The aim was to find the pressure that brings the change in volume per atom of Ga2TeSe (P-6m2) to −9.56 %, within a tolerance of 0.30 %, on the basis of PBE+D3(BJ) calculations carried out in VASP. Runs can be carried out only at 1, 2, 3 and 4 GPa, with no intermediate settings.

The search starts at 1 GPa with a result of −3.19 %. With the first run placed at one end of the range of settings and its result too high, all remaining candidates lie on a single side. Among them, 3 GPa comes next, and it gives −7.69 %. From a straight line through the last two points, the target should lie at roughly 3.8 GPa. The run at 4 GPa, the nearest setting available, yields −9.46 %. This agrees with the target of −9.56 % within the tolerance, and the search therefore ends here.